The biaxial strain in the (001) plane that brings ZrSnPb2O6 (Amm2) to a chosen mean nearest-neighbour distance

At what biaxial strain in the (001) plane does the mean nearest-neighbour distance of ZrSnPb2O6 (Amm2) reach 2.1599 Å, within 0.0020 Å? Calculations with MACE-MPA-0 in MACE answer the question. The calculations could be run only at -2, -1, 0, +1 and +2 %.

We start at −1 %. The result is 2.1479 Å.
The value stands too low at this point. Because stretching a crystal usually moves its atoms apart, the right move is clear. The search goes to 0 %. There it finds 2.1594 Å.
That counts as a match for 2.1599 Å. The search stops after two runs.